We screen 9 sheets that contain nitrogen for an electron affinity of 2.846 eV, allowing 0.090 eV, with sequential HSE06 calculations in VASP 6.6.1. The geometries stem from an earlier relaxation at the PBE level. The following table collects the band gap of each candidate as obtained in earlier calculations.

```
candidate  band gap (eV)
B4P3N              2.185
SbAsN2             2.742
GaN                3.442
SnBrN              2.279
GeBrN              2.623
B4PN3              3.802
HfBrN              3.194
TiBrN              1.552
ZrBrN              2.889
```

The choice of candidates follows a trend seen in earlier results for sheets that contain nitrogen. In these, a larger band gap usually comes with a smaller electron affinity.

The search begins with GeBrN, which yields 4.641 eV. The result lies above the target, which points to GaN with its larger band gap of 3.442 eV. It yields 2.648 eV. From a straight line through the two most recent results, the target corresponds to a band gap of about 3.361 eV. The closest remaining crystal is HfBrN (3.194 eV), with a result of 3.700 eV. The search does not yield a crystal. By the guiding rule and the computed results, a suitable crystal has a band gap above 3.194 eV and below 3.442 eV. None of the candidates left untried meets this condition. The nearest value among the results belongs to GaN and amounts to 2.648 eV.